The task is to find a crystal with a Young's modulus of 356.4 GPa, within 9.0 GPa. There are 12 crystals that contain germanium to choose from. We calculate them one by one with MACE-MPA-0 in MACE. Below is the volume per atom of each candidate, as found in earlier calculations.

```
candidate          volume per atom (Å³)
TiGe3As4O2 (P1)                   23.46
Si3Ge5Sn2C10 (C2)                 12.51
Si2GeSnO8 (P-1)                    9.49
Si10GePb (Cm)                     22.06
LaTaGe2O6 (C2/m)                  15.09
Co4Ni4Si5Ge3 (Pm)                 12.43
TiVGe2 (P4/mmm)                   16.20
MgGeBiN (P3m1)                    22.60
ZrHfNbGeO8 (I-4)                  10.96
GeBiSbTe4 (R3m)                   31.31
Si3GeSnC3 (Pmm2)                  14.15
ZrSi3GeSnN8 (Pm)                  12.79
```

For crystals that contain germanium, earlier results link volume per atom and Young's modulus. Where the volume per atom is larger, the Young's modulus is mostly lower. This helps us pick candidates. We start with GeBiSbTe4. The result is 23.7 GPa. This lies below the target. So we move to a smaller volume per atom. Si2GeSnO8 has 9.49 Å³ and gives 361.5 GPa. The result is close enough to 356.4 GPa, and the search stops here.